**Finding the share of Sb replaced by As at which Ga3InSb4 (Amm2) reaches a target volume per atom**

Which share of Sb replaced by As gives Ga3InSb4 (Amm2) a volume per atom of 27.8 Å³, within 0.3 Å³? Runs with PBE in GPAW are carried out until this is settled. Only the settings 0, 25, 50, 75 and 100 % can be used in the calculations.

We begin at 100 % and obtain 25.3 Å³.

An extreme setting was tried first. Its result falls short of the target, which leaves settings on one side only. Next: 50 %, with 28.3 Å³.

The runs at 50 % and 100 % fall on either side of the target, so we continue at 75 % and obtain 26.9 Å³.

The settings 50 % and 75 % are neighbours, and the target of 27.8 Å³ lies between their results, but neither result is within the tolerance. The closer of the two is 50 %, with 28.3 Å³. A straight line between the two results reaches the target at about 59 %.